Among 11 crystals that contain selenium, one with a minimum direct gap of 2.7 eV, within 0.1 eV, is sought. Calculations use HSEsol in VASP, one candidate per run. The geometries used here come from an earlier relaxation with HSE06. Known mean atomic mass for all candidates:

```
candidate    structure  mean atomic mass (u)
Ca2HfSe4        I4/mmm                 82.08
AgAsSeS            R3m                 73.46
Pb3TeSe2          P2/m                151.19
Sr2HfSe4        I4/mmm                 95.66
Mg2Zn2HgSe5      I-4m2                 77.48
Cd6SeS5          P-62m                 76.14
Cd4HgTe4Se        Imm2                123.96
HfPb2Se4        I4/mmm                129.82
InAgSeS            R3m                 83.43
ScAgSeS            R3m                 65.96
Al2CuAuSe4         I-4                 78.80
```

Within crystals that contain selenium, earlier results link a higher mean atomic mass to a smaller minimum direct gap in most cases. The selection relies on this. Candidate 1: HfPb2Se4. Result: 0.8 eV. The last value is too low. Moving to a lower mean atomic mass, the next candidate is ScAgSeS, with 65.96 u. It gives 2.7 eV. This crystal meets the target of 2.7 eV within tolerance. The search ends after two runs.